The question is simple: for which biaxial strain in the (010) plane does the band gap of InS (C2/m) come to 0.570 eV, within a margin of 0.006 eV? Calculations with LDA in CP2K supply the answer. The calculations can only be run at a fixed set of settings, however: 0, +1, +2 and +3 %.

The first run, at 0 %, gives 0.632 eV. The search began at an extreme setting, and the result came out too high. That leaves settings on one side only. Trying +2 % next gives 0.568 eV.

The result is within the tolerance, so the search finishes after two runs. Between the runs, an interpolation puts exactly 0.570 eV at about +1.94 %.